**Choosing the pressure for a wanted minimum direct gap of LiNbO3 (R3c)**

Question: at which pressure does the minimum direct gap of LiNbO3 (R3c) reach 3.79 eV, within 0.01 eV? Calculations with PBE in GPAW answer it. Calculations can be done at 0, 4, 8 and 16 GPa and at no other settings.

First run at 0 GPa: 3.66 eV.
The opening run took the outermost setting and fell short of the target. This leaves a single direction open. Moving to 4 GPa gives 3.71 eV.
Drawing a straight line through the last two results puts the target near 10.4 GPa. The closest available setting is 8 GPa, which gives 3.76 eV.
The last step moved toward the target but fell short, so the next run is at 16 GPa, further on. It gives 3.79 eV.
The result is within tolerance, which ends the search after four runs.